Question: at which biaxial strain in the (001) plane does the mean nearest-neighbour distance of PbTiO3 (P4mm) reach 2.008 Å, within 0.002 Å? Calculations with PBEsol in VASP answer it. Runs are available only at -1.6, -0.8, 0, +0.8 and +1.6 %.

The first run is at 0 %. It gives 1.999 Å.

So far the value is too low. The search moves to +0.8 % because stretching a crystal usually moves its atoms apart. Result: 2.008 Å. This is within the tolerance. The search ends.